**Hunting for a particular Young's modulus among crystals that contain antimony**

Which of 13 crystals that contain antimony has a Young's modulus of 43.3 GPa, to within 3.0 GPa? To find out, the Young's modulus is calculated for one candidate at a time with MACE-MPA-0+D3(BJ) in MACE 0.3.16. Previous calculations supply the mean nearest-neighbour distance of all the candidates, gathered in the table below.

| candidate | structure | mean nearest-neighbour distance (Å) |
|---|---|---|
| AlGaIn8Sb10 | Cm | 2.754 |
| Al2GaSbAs2 | Imm2 | 2.481 |
| Sb2Se2S | Pnma | 2.634 |
| Lu2InSbO6 | R3 | 2.172 |
| KSbS2 | R-3m | 2.877 |
| Al3In3Sb3As2P | Cm | 2.552 |
| BiSbSe3 | R3m | 2.865 |
| Bi2Sb6Te6SeS5 | Pm | 2.880 |
| In3Sb3Te4SeS4 | Cm | 2.748 |
| Ga2InSb2As | Cm | 2.572 |
| Ga3InSb4 | P-43m | 2.683 |
| Ba2LaSbO6 | Fm-3m | 2.254 |
| Al2Ga2SbAs3 | Cmm2 | 2.484 |

Looking at earlier results for crystals that contain antimony, a larger mean nearest-neighbour distance generally comes with a lower Young's modulus. This trend, limited to crystals that contain antimony, shapes the search. Beginning with AlGaIn8Sb10, we obtain a Young's modulus of 49.1 GPa. That is too high, so the next candidate should have a larger mean nearest-neighbour distance: BiSbSe3, with 2.865 Å. It gives 42.4 GPa. This is the crystal being sought, so the search ends here.